### Selecting among crystals that contain indium by elastic constant C33

We look among 11 crystals that contain indium for one with an elastic constant C33 of 370 GPa, to within 10 GPa. Each candidate is calculated separately with r2SCAN in the unnamed code.

From earlier calculations, the formation energy of each candidate is already known:

| candidate | formation energy (eV/atom) |
|---|---|
| Ti2InNi2P (R3m) | -0.6184 |
| GaInO3 (R3c) | -1.9258 |
| In4CoPd (P4/mmm) | -0.1756 |
| InSn (NiAs type) | 0.1109 |
| AlGaInSb3 (P6_3mc) | -0.2128 |
| Ga2InCuO4 (P-6m2) | -1.5779 |
| Sc3InO6 (R3) | -3.3232 |
| Y2Sc5InN8 (P4/mmm) | -1.7812 |
| AlGaInP3 (P3m1) | -0.5180 |
| Al3Ga2InP6 (P31m) | -0.5998 |
| GaIn3N4 (P3m1) | -0.1759 |

In earlier results for crystals that contain indium, candidates with a higher formation energy mostly showed a lower elastic constant C33. That trend guides the selection here.

1. First up is GaIn3N4, with a calculated elastic constant C33 of 274 GPa.
2. That is below the target, so the next candidate should have a lower formation energy: Ti2InNi2P, whose formation energy is -0.6184 eV/atom. It gives 251 GPa.
3. The result for Ti2InNi2P moved away from the target, against the rule of thumb, so formation energy is not all that counts. The search continues. Since the value is too low, the next choice is Y2Sc5InN8, whose formation energy of -1.7812 eV/atom is lower. It yields 368 GPa.

That result is within the tolerance, so this crystal is the one sought.